**The share of As replaced by P that gives Al5GaAs6 (Pmm2) a chosen volume per atom**

At which share of As replaced by P does the volume per atom of Al5GaAs6 (Pmm2) reach 22.9 Å³? A deviation of 0.1 Å³ is allowed. The runs use PET-OMAD-S in UPET 0.3.1. The settings at which a calculation may be performed are restricted to 0, 16.7, 66.7, 83.3 and 100 %.

At 83.3 %, the first run yields 20.8 Å³. The value is too low. With one run, the direction is open. A second run at 16.7 % yields 22.4 Å³. The last change helped but fell short. Continue in the same direction to 0 %. There the value is 22.9 Å³. The value is close enough to the target. No further runs are needed.

The next table gathers the runs. Each row is one run, in the order it was made.

```
share replaced (%)  volume per atom (Å³)
83.3                                20.8
16.7                                22.4
0                                   22.9
```